## A worked search: electron affinity across films that contain indium

The task is to find a crystal with an electron affinity of 3.438 eV among 10 films that contain indium. A result within 0.040 eV counts. We run PBE in VASP, one candidate at a time. The crystal structures were relaxed beforehand, with r2SCAN. We already know the band gap of every candidate from earlier calculations. Here they are.

```
candidate	crystal structure	film	band gap (eV)
Cs2NaInCl6(110)	Fm-3m	14.8 Å	2.901
InAs(110)	zinc blende	10.7 Å	0.641
ScAlIn2N4(010)	Cm	8.5 Å	1.155
InN(110)	zinc blende	7.1 Å	0.613
AlIn2As3(100)	I-4m2	6.3 Å	0.375
In3SbAsP(100)	Imm2	10.9 Å	0.488
Ga3In3Sb2As4(010)	Cm	19.2 Å	0.275
InI(001)	Cmcm	9.3 Å	1.812
AlGaIn3Sb5(11-20)	R3m	6.8 Å	0.227
InP(11-20)	wurtzite	8.3 Å	1.498
```

For films that contain indium, past results show a trend. When the band gap is larger, the electron affinity is mostly smaller. We let this guide the search.

We begin with InAs(110). Its calculated electron affinity is 4.195 eV. Above the target, so the next candidate should have a larger band gap. InI(001), at 1.812 eV, gives 3.421 eV. So this is the crystal that matches the target of 3.438 eV. The search ends.